**Matching a required Young's modulus within a set of crystals that contain indium**

Aim: among 9 crystals that contain indium, find one with a Young's modulus of 64.0 GPa (tolerance 5.0 GPa). Each candidate is calculated in turn with MACE-MPA-0, using MACE.

The candidates and their mean nearest-neighbour distances, known from earlier runs:

| candidate | mean nearest-neighbour distance (Å) |
|---|---|
| Ga2In3As3N2 (Cm) | 2.23 |
| YSc8InN10 (P-1) | 2.23 |
| Li4GaIn2Sb (R-3m) | 2.86 |
| Zn4AlInO7 (P6_3/mmc) | 1.98 |
| CrIn2O4 (spinel) | 2.14 |
| ZnIn2GeO6 (P-6m2) | 1.98 |
| ScAlIn2O6 (P-6m2) | 2.02 |
| Lu2MgIn (Heusler) | 3.20 |
| Sc2GaIn3Cu6O12 (P-31m) | 1.93 |

For crystals that contain indium, a larger mean nearest-neighbour distance has mostly gone with a lower Young's modulus in earlier results. This guides the choice here. For Zn4AlInO7, taken first, the calculated Young's modulus is 134.8 GPa. Too high, so next a crystal with a larger mean nearest-neighbour distance: YSc8InN10 (mean nearest-neighbour distance 2.23 Å), which gives 332.9 GPa. This went the wrong way. YSc8InN10 does not follow the rule, so there is more to it than the mean nearest-neighbour distance. Search continues. Going to a larger mean nearest-neighbour distance because the value is too high: Lu2MgIn, mean nearest-neighbour distance 3.20 Å, result 66.7 GPa. This is the crystal sought (target 64.0 GPa). Search stopped after three runs.